# Crystals of four elements: selection by band gap

One of 12 crystals of four elements is to be found whose band gap is 2.12 eV, to within 0.10 eV. LAK calculations in VASP treat one candidate at a time. Table: formation energy for each candidate, from earlier calculations.

```
candidate	structure	formation energy (eV/atom)
Na2CaIN	P4/mmm	-0.76
HfTiPb2O6	P4/mmm	-2.78
Li2La2Si2Ge	Cmc2_1	-0.65
Zr2SiGeO8	Imm2	-2.93
YSc2Ga2N5	R3m	-1.20
TaPbSbO6	F-43m	-2.21
Hf2SiGeO8	I-4m2	-3.24
CdMoSiO6	P312	-2.22
Cs2Ga2SO3	R-3m	-1.82
AlInSbAs	R3m	-0.38
Ta2Ge2SnC	I-4m2	0.26
Cr12CdHgGe2	Fm-3	0.77
```

For crystals of four elements, a higher formation energy has mostly gone with a smaller band gap in earlier results, and the choice follows this.

1. Starting with Zr2SiGeO8, the calculation gives 3.12 eV.
2. To lower the result, the next crystal has a higher formation energy: CdMoSiO6, -2.22 eV/atom, giving 2.16 eV.

This is the crystal sought, and the search stops here after two runs.